I want to find the share of Al replaced by Zn at which Al5GaSbAs3P2 (Cm) has a lattice parameter b of 3.9424 Å, within 0.0040 Å. For this, I run PBEsol calculations in VASP 6.6.1. I can run the calculations only at the following settings: 0, 6.67, 10 and 20 %.

I start at 10 %. The result is 3.9342 Å. With the value below the target and only one run done, I probe at 6.67 %. The result is 3.9430 Å. That meets the target of 3.9424 Å within the tolerance, and the search ends after two runs. Interpolating between the runs, I would expect exactly 3.9424 Å at about 6.90 %.